### The bulk modulus of crystals of space group P3m1 and the search for a wanted value

Which of 13 crystals of space group P3m1 has a bulk modulus of 118.5 GPa, within 6.0 GPa? Calculations with SevenNet-0 in SevenNet answer this, one candidate at a time.

For each of the candidates, the volume per atom has been determined in previous calculations. The values are as follows.

| candidate | volume per atom (Å³) |
|---|---|
| InAg2Au | 19.69 |
| MnCd2NiS4 | 22.14 |
| Li3LaAsP | 18.80 |
| Cd2TeS | 31.11 |
| Al2InB3N6 | 8.97 |
| In3SbAsN | 26.35 |
| Al3CoCu | 14.16 |
| TiNb2Co8Mo | 12.49 |
| Zn5PbTe6 | 31.87 |
| Al2GaBSb4 | 26.76 |
| NiCu2Pt | 12.82 |
| ZnInNiSb | 19.64 |
| Ge7Pb | 26.33 |

Earlier results for crystals of space group P3m1 show that those with a larger volume per atom mostly have a lower bulk modulus. This guides the choice among the candidates.

For the first candidate, NiCu2Pt, the bulk modulus is found to be 172.7 GPa. Being too high, this points towards a larger volume per atom. The candidate Li3LaAsP, with a volume per atom of 18.80 Å³, gives 58.1 GPa. Joining the last two results by a straight line suggests a volume per atom of about 15.65 Å³ for the target. Among the crystals not yet calculated, Al3CoCu, with 14.16 Å³, lies nearest, and its result is 121.1 GPa. This time the target is met: Al3CoCu gives 121.1 GPa, found after three runs.